**A target mean nearest-neighbour distance among crystals of four elements**

Calculations with r2SCAN in the unnamed code are used, one candidate at a time, to find which of 9 crystals of four elements has a mean nearest-neighbour distance of 1.8826 Å to within 0.0200 Å. The following table gives the known mean atomic mass of every candidate.

| candidate | structure | mean atomic mass (u) |
|---|---|---|
| AlInSbN | P3m1 | 69.39 |
| V4In2BO | P-3m1 | 57.53 |
| Li2NbVO6 | R-3 | 25.37 |
| Ba2ScAl3O8 | P3 | 37.75 |
| In2Au2SnSb | R3m | 144.01 |
| B5As2P2N | R3m | 27.98 |
| HfTiNb2O8 | Cm | 45.01 |
| Ba2CoMoO6 | Fm-3m | 52.55 |
| Ta2Ge2SnC | I-4m2 | 106.31 |

Among crystals of four elements, a higher mean atomic mass has mostly gone with a larger mean nearest-neighbour distance in earlier results, and the choice of candidates follows this.

The first candidate is Ta2Ge2SnC, with a mean nearest-neighbour distance of 2.3504 Å. To bring the value down, the next candidate is HfTiNb2O8, whose mean atomic mass is lower at 45.01 u. The result is 1.9776 Å. The last two results, joined by a straight line, point to a mean atomic mass of about 29.39 u. With 27.98 u, B5As2P2N comes closest of the remaining candidates. Its result is 1.8758 Å. With this result inside the tolerance, the search among crystals ends after three runs.